### Searching among crystals that contain tantalum for a chosen density

Among 15 crystals that contain tantalum, the aim is to find one with a density of 7.29 g/cm³, within 0.30 g/cm³. The density is calculated with PBEsol in VASP, one candidate at a time.

The mean atomic mass is already known for every candidate. The table below lists it.

| candidate | structure | mean atomic mass (u) |
|---|---|---|
| TaAsO4 | Pc | 53 |
| ZrTaAl2 | P4/mmm | 82 |
| Dy2TaNbO8 | P2 | 61 |
| K2NaLiTa4O12 | Amm2 | 51 |
| TaNbAl2O8 | Cm | 38 |
| Na2Ta3MnO8 | R3m | 55 |
| RbLaTa2O7 | P4/mmm | 63 |
| Ti2TaNi3Ge3 | Amm2 | 75 |
| Ta2NbCr3C6 | Pmmm | 57 |
| Ta4Ru2C3N3 | P-62m | 84 |
| TaNb3P4 | Pmmm | 73 |
| TaNbN | P4/nmm | 96 |
| TaVO4 | Pmma | 49 |
| Ta2NbN3 | P-62c | 83 |
| ZrTaSi4 | C2/m | 64 |

For crystals that contain tantalum, those with a higher mean atomic mass have mostly shown a higher density in earlier results. The choice of the next candidate follows this pattern.

Ta4Ru2C3N3 is calculated first. The result is 13.20 g/cm³.

The result is above the target. Moving to a lower mean atomic mass leads to K2NaLiTa4O12, whose mean atomic mass is 51 u. The calculation gives 6.78 g/cm³.

The target lies above this value. The next crystal should have a higher mean atomic mass, and Na2Ta3MnO8, at 55 u, is chosen. Its result is 7.39 g/cm³.

This is the crystal that was looked for. No further candidate needs to be examined.